We ask at which biaxial strain in the (100) plane the mean nearest-neighbour distance of Ga2O3 (C2/m) reaches 1.887 Å, within 0.001 Å, and answer this with MACE-MPA-0+D3(BJ) calculations in MACE 0.3.16. No settings other than 0, +1.5, +3 and +4.5 % were considered in the runs.

The first run, at +1.5 %, gives 1.879 Å. The current value is too low, and the physics offers a clear guide here: stretching a crystal usually moves its atoms apart. Following this, the search turns to +4.5 %, where the value is 1.888 Å. The value falls within the tolerance, and the search stops here, having used two runs. Between the calculated points, exactly 1.887 Å corresponds to roughly +4.17 %.